Among 12 crystals of three elements, the search looks for a longitudinal speed of sound of 4.469 km/s, allowing 0.100 km/s. Each candidate is calculated separately with MACE-MPA-0 in MACE.

The following table gives the mean atomic mass of each candidate, known before the search.

```json
[
  {"candidate": "Nb2CoRu", "structure": "P4/mmm", "mean atomic mass (u)": 86},
  {"candidate": "Y2Si2O7", "structure": "P2_1/m", "mean atomic mass (u)": 31},
  {"candidate": "NiPd5Ge3", "structure": "Amm2", "mean atomic mass (u)": 90},
  {"candidate": "Al6Sb5As", "structure": "Cm", "mean atomic mass (u)": 70},
  {"candidate": "HfVSe4", "structure": "Pc", "mean atomic mass (u)": 91},
  {"candidate": "In3SbN2", "structure": "Imm2", "mean atomic mass (u)": 82},
  {"candidate": "Ti2Al3C4", "structure": "P6_3/mmc", "mean atomic mass (u)": 25},
  {"candidate": "LiNbO3", "structure": "R3c", "mean atomic mass (u)": 30},
  {"candidate": "Hf2Mo3N5", "structure": "I4/mmm", "mean atomic mass (u)": 71},
  {"candidate": "HfMoS3", "structure": "P2_1/m", "mean atomic mass (u)": 74},
  {"candidate": "LiInTe2", "structure": "P3m1", "mean atomic mass (u)": 94},
  {"candidate": "Nb7NiSi8", "structure": "Pm", "mean atomic mass (u)": 58}
]
```

Earlier results for crystals of three elements show that those with a higher mean atomic mass mostly have a lower longitudinal speed of sound. This guides the choice of candidates. The search starts with HfMoS3, which gives 4.798 km/s. Since the value is above the target, the search moves to a higher mean atomic mass. Nb2CoRu, at 86 u, yields 5.270 km/s. The result for Nb2CoRu moved away from the target, against the rule of thumb. The mean atomic mass alone does not decide the outcome. The search continues. Since the value is above the target, the search moves to a higher mean atomic mass. LiInTe2, at 94 u, yields 2.693 km/s. Linear estimate from the last two results: a mean atomic mass of about 88 u. The closest remaining candidate is NiPd5Ge3, at 90 u. Result: 4.492 km/s. This crystal is the one sought, and the search stops after four runs.